## Finding the strain along [001] under uniaxial stress at which CoNiSi4 (P4/mmm) reaches a target transverse strain

The goal is to find the strain along [001] under uniaxial stress that brings the transverse strain of CoNiSi4 (P4/mmm) to 0.4 %, with a tolerance of 0.1 %. Each run is a PET-OMat-S calculation in UPET 0.3.1. Keep in mind that runs exist for -2, -1, +1 and +2 % only.

Our first run is at +2 %. The result is -0.8 %.

We move to +1 %, since the value so far is too low and a crystal that is stretched in one direction usually shrinks across it. This run gives -0.4 %.

Drawing a straight line through the last two results, we expect the target at about -1.0 %. We run at the closest available setting, -1 %, and get 0.4 %.

We are within the tolerance now, so the search stops here after three runs.